We want the share of Mo replaced by W at which Mo (bcc) has a volume per atom of 15.535 Å³, to within 0.020 Å³. The runs below use PBEsol in VASP 6.6.1. Keep in mind that the calculations are available at 0, 25, 50, 75 and 100 % and at no other settings.

Run 1 is at 25 % and yields 15.438 Å³. This falls short of the target, but the direction of change is not yet known. A run at 0 % gives 15.357 Å³. Fitting a straight line to the last two runs gives about 55 %. The nearest available setting, 50 %, yields 15.522 Å³. That meets the target within the tolerance, which ends the search after three runs.